Goal: find one of 11 films that contain sulfur with a band gap of 0.48 eV, within 0.09 eV. Candidates are calculated one by one with PBEsol+D3(BJ) in SIESTA 5.4.2.

The table lists the mean nearest-neighbour distance of each candidate from earlier calculations.

```json
[
  {"candidate": "Zn3SeS2(010)", "crystal structure": "Imm2", "film": "11.6 Å", "mean nearest-neighbour distance (Å)": 2.31},
  {"candidate": "CaSO4(110)", "crystal structure": "F-43m", "film": "6.0 Å", "mean nearest-neighbour distance (Å)": 1.62},
  {"candidate": "KBiS2(11-20)", "crystal structure": "R-3m", "film": "4.2 Å", "mean nearest-neighbour distance (Å)": 2.69},
  {"candidate": "CdS(11-20)", "crystal structure": "wurtzite", "film": "8.3 Å", "mean nearest-neighbour distance (Å)": 2.47},
  {"candidate": "Zn3Cd2S5(11-20)", "crystal structure": "R3m", "film": "3.9 Å", "mean nearest-neighbour distance (Å)": 2.31},
  {"candidate": "CdZnS2(11-20)", "crystal structure": "P3m1", "film": "7.9 Å", "mean nearest-neighbour distance (Å)": 2.34},
  {"candidate": "In2S3(11-20)", "crystal structure": "R-3c", "film": "9.9 Å", "mean nearest-neighbour distance (Å)": 2.53},
  {"candidate": "La3Ga3S2O7(100)", "crystal structure": "–", "film": "8 Å, S at the surface", "mean nearest-neighbour distance (Å)": 2.09},
  {"candidate": "MgHgS2(11-20)", "crystal structure": "R3m", "film": "8.1 Å", "mean nearest-neighbour distance (Å)": 2.44},
  {"candidate": "Cd2HgS3(11-20)", "crystal structure": "P3m1", "film": "8.3 Å", "mean nearest-neighbour distance (Å)": 2.47},
  {"candidate": "HgS(110)", "crystal structure": "zinc blende", "film": "16.7 Å", "mean nearest-neighbour distance (Å)": 2.49}
]
```

For films that contain sulfur, earlier results link the two properties. Those with a larger mean nearest-neighbour distance mostly have a smaller band gap. The next candidate is chosen on this basis.

We start with La3Ga3S2O7(100). It gives 1.56 eV. The result is above the target. Next is Zn3SeS2(010), whose mean nearest-neighbour distance is larger, at 2.31 Å. It gives 2.22 eV. Against the rule of thumb, Zn3SeS2(010) moved away from the target. Other factors than mean nearest-neighbour distance matter too. We go on. Since the value is too high, a candidate with a larger mean nearest-neighbour distance is chosen. In2S3(11-20) (2.53 Å) gives 0.54 eV. This is the one that was looked for. The search stops after three runs.